This section asks what pressure brings the volume per atom of VCoSe4 (Cmmm) to 17.766 Å³. A tolerance of 0.070 Å³ applies, and the calculations use AM05 in VASP 6.6.1. No settings other than 0, 2.5, 5, 7.5 and 10 GPa can be run.

Starting at 0 GPa, the calculation returns 18.568 Å³. So far the value is too high. The relevant fact is that pressure lowers the volume per atom. Accordingly, 2.5 GPa is tried next. Its result is 18.132 Å³. A straight line through the last two runs reaches the target at about 4.6 GPa. The nearest available setting is 5 GPa, which gives 17.750 Å³. The target of 17.766 Å³ is thus met within the tolerance. The search ends after three runs.